Finding the biaxial strain in the (10-10) plane that gives NaLiNb2O6 (R3) the wanted strain normal to the plane

Goal: find the biaxial strain in the (10-10) plane at which the strain normal to the plane of NaLiNb2O6 (R3) is -0.3 %, give or take 0.1 %. The calculations are done with PBE in VASP 6.6.1. Runs can only be done at the following settings: -1, -0.5, +0.5 and +1 %.

At +1 %, the first calculation gives -0.6 %. Given that a crystal that is stretched in a plane usually gets thinner across it, and with the last value too low, the search moves on to +0.5 %. That run gives -0.3 %. With that, the result is inside the tolerance and no further runs are needed.